**How the band gap of BiSbTeSe2 (single layer) depends on biaxial strain in its plane**

We want the biaxial strain in its plane at which BiSbTeSe2 (single layer) has a band gap of 1.15 eV, give or take 0.01 eV. I used HSE06@PBE in GPAW to find it. The crystal structures had been relaxed beforehand with PBE, a different method from the one used here. I can only run it at 0, +1, +2 and +3 %.

The first run, at 0 %, gives 1.32 eV. My first run sat at the very end of the available settings. Its value came out too high. So the search can only move in one direction. I ran +2 % next. The result is 1.20 eV.

A straight line through the last two runs reaches the target at about +2.8 %. The nearest available setting is +3 %, which gives 1.15 eV. At +3 % I get 1.15 eV, which is within tolerance. That ends the search after three runs.